### Finding the pressure that gives NiSe (NiAs type) the wanted lattice parameter a

Using VASP with r2SCAN, I searched for the pressure at which the lattice parameter a of NiSe (NiAs type) comes to 3.596 Å, within 0.003 Å. The runs are limited to the following settings: 0, 2.5, 5 and 7.5 GPa.

At 0 GPa the result is 3.652 Å. Pressure usually shortens the lattice parameters. Given that the value is too high, 5 GPa is the sensible next setting, and it gives 3.613 Å. A straight line through the last two runs reaches the target at about 7.2 GPa. The nearest available setting is 7.5 GPa, which gives 3.595 Å. Good enough. The search ends here, after three runs in total.